# Searching point defects in crystals that contain niobium for a target change in volume per atom

Task: among 12 point defects in crystals that contain niobium, find one whose change in volume per atom is -0.9 %, within 0.1 %. Candidates are computed one after another. We use GFN1-xTB in tblite. The table gives the distance to the site's neighbours for each candidate. These values come from earlier calculations.

| candidate | crystal structure | defect | mean distance to neighbours (Å) |
|---|---|---|---|
| NbMo3S8 | P-6m2 | 12.5% P | 2.547 |
| NbMo3Se4S4 | P3m1 | As-doped, cell of 36 atoms | 2.610 |
| TiNbS4 | Cmmm | P-doped, cell of 24 atoms | 2.418 |
| NbWMo2S8 | Pmm2 | Se-doped, cell of 24 atoms | 2.538 |
| Nb3S4 | P6_3/m | V-doped, cell of 28 atoms | 2.548 |
| NbMoS4 | P-6m2 | Sc-doped, cell of 24 atoms | 2.476 |
| NbMo3Se8 | Imm2 | W-doped, cell of 24 atoms | 2.526 |
| Nb | bcc | 6.25% V | 2.854 |
| NbW3S8 | Imm2 | 6.25% Cl | 2.498 |
| NbWMo2Se8 | P3m1 | 16.7% Al | 2.539 |
| NbSi3C4 | P3m1 | Ga-doped, cell of 32 atoms | 2.090 |
| NbW2MoS8 | P-6m2 | As-doped, cell of 36 atoms | 2.554 |

We limit the rule to point defects in crystals that contain niobium. For these, earlier results show that a larger distance to the site's neighbours mostly means a smaller change in volume per atom. The next candidate is chosen accordingly. First candidate: V-doped Nb3S4, with a change in volume per atom of -2.3 %. Too low. The next candidate needs a smaller distance to the site's neighbours. We take P-doped TiNbS4, at 2.418 Å. The result is -0.3 %. A linear estimate asks for a distance to the site's neighbours of about 2.457 Å. Of the remaining crystals, Sc-doped NbMoS4 is nearest, with 2.476 Å. This gives 0.3 %. This result of Sc-doped NbMoS4 runs against the guide. So the distance to the site's neighbours is not the only thing that counts. We go on with the search. Since the value is above the target, the next choice is NbMo3S8 with 12.5% P, whose distance to the site's neighbours is larger at 2.547 Å. The result is -2.7 %. The last two results define a straight line. It reaches the target at a distance to the site's neighbours of roughly 2.504 Å. The nearest candidate left is NbW3S8 with 6.25% Cl, at 2.498 Å, which gives 0.5 %. A straight line through the last two results puts the target at a distance to the site's neighbours of about 2.519 Å. Among those left, W-doped NbMo3Se8 comes nearest, at 2.526 Å. It gives -0.9 %. That is the crystal we wanted. The search took six runs.